**Tuning the volume per atom of SiPbP2 (P3m1) by biaxial strain in the (0001) plane**

For SiPbP2 (P3m1), which biaxial strain in the (0001) plane gives a volume per atom of 24.8 Å³, within 0.1 Å³? Each run is a rev-vdW-DF2 calculation in VASP. The set of possible settings is fixed. It consists of -4.5, -3, -1.5 and 0 %.

At 0 %, the first run gives 26.2 Å³.

Because stretching a crystal usually gives it more volume and the current value is too high, the next setting to try is −1.5 %. This yields 25.5 Å³.

The last two runs define a straight line. It hits the target near −3.0 %. The run at −3 %, the nearest setting, gives 24.8 Å³.

That meets the tolerance, and the search stops after three runs.

For reference, all runs are shown below in order of execution.

| strain (%) | volume per atom (Å³) |
|---|---|
| 0 | 26.2 |
| −1.5 | 25.5 |
| −3 | 24.8 |